# Finding the share of N replaced by C that gives TaW2N3 (Amm2) a target lattice parameter c

For TaW2N3 (Amm2), the lattice parameter c should come to 7.77 Å, within 0.01 Å. Calculations with rev-vdW-DF2 in VASP determine the share of N replaced by C needed. Calculations are available only at the following settings: 0, 16.7, 50, 83.3 and 100 %.

The search begins at 0 %, with a result of 7.64 Å. The opening run took the outermost setting and fell short of the target. This leaves a single direction open. Moving to 16.7 % gives 7.67 Å. The last two runs, joined by a straight line, point to about 72 %. The run at 83.3 %, the nearest setting, gives 7.77 Å. The search is complete, since the result now meets the target of 7.77 Å within the tolerance. It used three runs.